The task is to find, among 10 crystals of space group P-3m1, a crystal with a volume per atom of 21.453 Å³, within 0.700 Å³. We calculate the volume per atom for one candidate after another, with rev-vdW-DF2 in VASP 6.6.1.

The table below lists the mean atomic mass of each candidate, which is already known.

```json
[
  {"candidate": "Cd3H4O5", "mean atomic mass (u)": 35},
  {"candidate": "SiP", "mean atomic mass (u)": 30},
  {"candidate": "CoH2O2", "mean atomic mass (u)": 19},
  {"candidate": "Bi4P2Se3", "mean atomic mass (u)": 126},
  {"candidate": "Sn2Sb2O5", "mean atomic mass (u)": 62},
  {"candidate": "HfTiS4", "mean atomic mass (u)": 59},
  {"candidate": "Sc4GeTe7", "mean atomic mass (u)": 95},
  {"candidate": "MoTeS", "mean atomic mass (u)": 85},
  {"candidate": "In2Ge2S5", "mean atomic mass (u)": 59},
  {"candidate": "ZrMoN2", "mean atomic mass (u)": 54}
]
```

In earlier results for crystals of space group P-3m1, crystals whose mean atomic mass is higher mostly have a volume per atom that is larger. This gives us a reasonable order in which to try the candidates.

1. We start the search with SiP and obtain 20.470 Å³.
2. Since the value is too low, the next candidate should have a higher mean atomic mass. We take ZrMoN2, with 54 u, which gives 11.051 Å³.
3. The result for ZrMoN2 moved away from the target, against the rule of thumb, so the mean atomic mass is not all that counts. We continue the search. We are below the target, and a crystal with a higher mean atomic mass comes next: Sc4GeTe7, at 95 u. Its result is 29.163 Å³.
4. From a linear estimate based on the last two runs, the target should lie at a mean atomic mass near 78 u. The closest candidate left is MoTeS, with 85 u. Its result is 21.413 Å³.

That matches the target of 21.453 Å³, so this is the crystal we wanted, and the search is complete after four runs.